Search for a specified minimum optical phonon frequency in crystals of space group R3m that contain antimony

This section identifies which of 15 crystals of space group R3m that contain antimony reaches a minimum optical phonon frequency of 32.1 cm⁻¹ to within 2.0 cm⁻¹. Each candidate is calculated in turn with r2SCAN in the unnamed code. The following table lists the mean nearest-neighbour distance of the candidates, taken from earlier calculations.

```
candidate   mean nearest-neighbour distance (Å)
InBSbN                                     1.89
In7Sb6As                                   2.79
Ga3InSb4                                   2.67
Ga4SbAs2P                                  2.44
BiSb                                       3.00
Al4Sb3As                                   2.59
Ga5Sb3P2                                   2.48
Ga5Sb4As                                   2.59
AlGa3InSb5                                 2.67
Al3GaSb4                                   2.67
ScAlSb2O6                                  1.96
Al5SbAsP3                                  2.41
Al2Ga3Sb5                                  2.66
Al2SbP                                     2.45
GaInSbN                                    2.19
```

For crystals of space group R3m that contain antimony, earlier results indicate that the minimum optical phonon frequency is mostly lower where the mean nearest-neighbour distance is larger. This trend guides the search.

For Ga4SbAs2P, the first candidate, the minimum optical phonon frequency comes out as 44.7 cm⁻¹. Being above the target, the result calls for a larger mean nearest-neighbour distance. The next candidate, Al4Sb3As at 2.59 Å, gives 46.3 cm⁻¹. The value for Al4Sb3As lies further from the target than expected from the mean nearest-neighbour distance. This shows that the mean nearest-neighbour distance is not all that counts. The search proceeds. To lower the result, we select In7Sb6As, with a larger mean nearest-neighbour distance of 2.79 Å. Its value is 21.1 cm⁻¹. This is below the target, so a crystal with a smaller mean nearest-neighbour distance is next: Al2Ga3Sb5, with 2.66 Å. It gives 34.7 cm⁻¹. Since the result exceeds the target, the next candidate has a larger mean nearest-neighbour distance. This is AlGa3InSb5 (2.67 Å), which gives 30.8 cm⁻¹. With a result matching 32.1 cm⁻¹, this crystal is the one sought, identified after five runs.